At which biaxial strain in the (001) plane does the volume per atom of MgSc4ZnSe8 (F-43m) come to 23.945 Å³, within 0.010 Å³? The question was answered with PBEsol calculations carried out in VASP. Runs are available at -0.5, 0, +0.5 and +1 % and at no other settings, which means the setting in question can only be one of these.

The search begins at 0 %, where the result is 23.793 Å³. It is known that stretching a crystal usually gives it more volume. With the current value too low, this pointed the search toward +0.5 %, and the run there gave 23.872 Å³. A straight line through the last two runs reaches the target at about +0.96 %, so the nearest available setting, +1 %, is taken next and gives 23.945 Å³. Since the value is within the tolerance, the search ends at this run, having used three runs in total.